## Setting biaxial strain in the (110) plane so that LaYCu2Sb4 (P4mm) has the wanted density

Which biaxial strain in the (110) plane gives LaYCu2Sb4 (P4mm) a density of 7.496 g/cm³, within 0.030 g/cm³? Each run is a PBEsol calculation in the unnamed code. Calculations can be done at -2.4, -1.2, 0, +1.2 and +2.4 % only.

At 0 % the calculation gives 7.611 g/cm³.

Current value: too high. It is known that stretching a crystal usually lowers its density. This points to +2.4 % as the next setting, and it gives 7.351 g/cm³.

A straight line through the last two runs reaches the target at about +1.1 %. Nearest available setting: +1.2 %, giving 7.479 g/cm³.

This is within the tolerance, so the search ends.